To find the biaxial strain in the (001) plane that gives GaAl3N4 (P-43m) a strain normal to the plane of 1.0 % (within 0.2 %), we ran a series of r2SCAN calculations in VASP. Keep in mind that the calculations are available at -2, -1, +1 and +2 % and at no other settings.

A first calculation at +1 % returns −1.1 %. At this point the result is too low. It is known that a crystal that is stretched in a plane usually gets thinner across it. Following that, the next run uses −1 %, and the value there is 1.1 %. This falls inside the tolerance, so no further runs are needed. In total the search took two runs.